### Adjustment of the volume per atom of ZrHfTi3W3Si8 (Pmm2) by variation of biaxial strain in the (001) plane

At which biaxial strain in the (001) plane does ZrHfTi3W3Si8 (Pmm2) attain a volume per atom of 16.009 Å³, within 0.020 Å³? The question was addressed by a series of PBE calculations in VASP. No settings other than -1.2, 0, +1.2 and +2.4 % are accessible in the calculations.

The first setting tested was 0 %, giving 15.722 Å³. It is known that stretching a crystal usually gives it more volume. Because the current value is too low, +1.2 % was chosen next, and it yielded 15.880 Å³. A straight line through the last two runs reaches the target at about +2.2 %. The nearest available setting, +2.4 %, gave 16.018 Å³. With this result inside the tolerance, the search was concluded after three runs.